At which pressure does Si3Sn3P8 (P-6) have a mean nearest-neighbour distance of 2.351 Å, within 0.001 Å? To find out, we run PET-OMat-S calculations in UPET at several settings. Here the available settings are 0, 0.5, 1, 1.5 and 2 GPa, and results exist for no others.

At 1.5 GPa, the first run gives a value of 2.337 Å. We know that pressure usually brings the atoms closer together. With the value so far too low, this tells us to continue with 1 GPa, and that run yields 2.341 Å. Taking the last two runs as points on a straight line puts the target at roughly -0.25 GPa. Running at 0 GPa, as near to that as the settings allow, gives 2.351 Å. That is close enough to the target, and the search is complete after three runs.